One candidate at a time, PBEsol+SOC calculations in VASP give the maximum atomic orbital moment of 14 point defects in crystals that contain oxygen, until one reaches 0.026 μB within 0.006 μB. Before these calculations, the crystal structures had been relaxed with HSE06. The candidates and their maximum atomic spin moments, as found in earlier calculations, are these:

```
candidate  crystal structure                                       defect  max. spin moment of an atom (μB)
Ni2SiO4               spinel                   Pt-doped, cell of 28 atoms                               1.6
PdN2O6                     –           N vacancy, sheet, cell of 35 atoms                               0.3
La2MgHfO6             P2_1/c                                      8.33% N                               0.5
MgWO4                   P2/c                    P-doped, cell of 24 atoms                               0.5
Si2N2O                Cmc2_1  middle pair of Nb dopants, cell of 40 atoms                               0.7
YTaO4                   C2/c                   Mo-doped, cell of 24 atoms                               0.7
Sr2SnO4                 Cmce                    V-doped, cell of 28 atoms                               0.9
Al2O3                   R-3c                   Fe-doped, cell of 40 atoms                               4.0
MgO                rock salt                   Pd-doped, cell of 54 atoms                               1.2
ZnGeO3                  Pnma                    P-doped, cell of 40 atoms                               0.3
LaTaO4                Cmc2_1                   Sn-doped, cell of 24 atoms                               0.5
Li2O                    Pnma                    P-doped, cell of 48 atoms                               0.3
Y2Si2O7                 C2/m                    B-doped, cell of 33 atoms                               0.5
TiO2                P4_2/mnm                   Cr-doped, cell of 24 atoms                               1.9
```

Earlier results for point defects in crystals that contain oxygen show that those with a larger maximum atomic spin moment mostly have a larger maximum atomic orbital moment. This guides the choice among the candidates.

1. The first candidate is B-doped Y2Si2O7, with a maximum atomic orbital moment of 0.003 μB.
2. This is too low, so a crystal with a larger maximum atomic spin moment is next: V-doped Sr2SnO4, with 0.9 μB. It gives 0.050 μB.
3. This is too high, so a crystal with a smaller maximum atomic spin moment is next: Si2N2O (middle pair of Nb dopants), with 0.7 μB. It gives 0.026 μB.

Its value matches the target of 0.026 μB within the tolerance, so this is the crystal the search looked for.